For NiCl2 (R-3m), the biaxial strain in the (0001) plane giving a volume per atom of 19.385 Å³, to within 0.050 Å³, was sought through a series of calculations with r2SCAN+rVV10 in VASP 6.6.1. Calculations could be carried out only at -2, -1, 0, +1 and +2 %.

A first calculation at 0 % yielded 19.518 Å³. The result up to this point was too high. Because stretching a crystal usually gives it more volume, the setting was changed to −1 %. This gave 19.254 Å³. No setting met the tolerance. The target of 19.385 Å³ fell between the results for the neighbouring settings −1 % and 0 %, yet both missed it. −1 % came closest, at 19.254 Å³. Linear interpolation between the two placed the target at about −0.5 %.